Among 14 films with (10-10) faces, we look for a density of states near the Fermi level of 0.56 states/eV per atom within 0.04 states/eV per atom. Candidates are run one after another, with r2SCAN in the unnamed code. We already have the mean nearest-neighbour distance of every candidate from earlier calculations. The table shows them.

| candidate | crystal structure | film | mean nearest-neighbour distance (Å) |
|---|---|---|---|
| ZrTa2N3(10-10) | P-62m | 9.2 Å | 2.0647 |
| Ni2Cu7(10-10) | P-31m | 3.7 Å | 2.3890 |
| HfGaNi(10-10) | P-62m | 17.6 Å | 2.5382 |
| Cr2CuAg3O4(10-10) | – | 10 Å, Cu at the surface | 2.0127 |
| ZrO(10-10) | P-62m | 12.1 Å | 2.1831 |
| CrAg2O2(10-10) | P-3m1 | 5.0 Å | 2.0193 |
| ZrS(10-10) | NiAs type | 11.6 Å | 2.5782 |
| CuSn(10-10) | NiAs type | 3.6 Å | 2.5436 |
| Li2Ga4PtRh(10-10) | R-3m | 5.0 Å | 2.5417 |
| W2Mo(10-10) | CdI2 type | 15.4 Å | 2.6456 |
| Ru(10-10) | hcp | 14.0 Å | 2.6228 |
| Pd(10-10) | hcp | 14.4 Å | 2.6886 |
| Ti2CN(10-10) | R-3m | 5.2 Å | 1.9444 |
| Ti3Al2Mo(10-10) | P-3m1 | 11.6 Å | 2.6713 |

In films with (10-10) faces, a higher density of states near the Fermi level mostly goes with a larger mean nearest-neighbour distance, according to earlier results. This guides the search.

We start with Pd(10-10), which gives 1.66 states/eV per atom. This is too high, so we pick a crystal with a smaller mean nearest-neighbour distance: Ti2CN(10-10), at 1.9444 Å. It gives 0.57 states/eV per atom. This crystal fits, and the search is done after two runs.